GaAlN2 (P-4m2): strain along [001] under uniaxial stress required for a target band gap

The question is at which strain along [001] under uniaxial stress the band gap of GaAlN2 (P-4m2) reaches 4.03 eV, within 0.01 eV. Calculations with HSE06@PBE in GPAW 26.7.0 answer it. The crystal structures had been relaxed beforehand with PBE. Runs could be performed at -3, -1.5, 0, +1.5 and +3 % and at no other settings.

At 0 %, the first run yields 3.95 eV. Since the value is too low and one run leaves the direction open, the next run is at -3 %, giving 4.07 eV. A linear estimate from the last two runs puts the target near -2.0 %. The closest setting available is -1.5 %, which gives 4.01 eV. Between the neighbouring settings -3 % and -1.5 % the value passes through the target of 4.03 eV, but neither result is within the tolerance. Of the two, -1.5 % comes closest, with 4.01 eV. Interpolating linearly, the target would be reached near -2.0 %.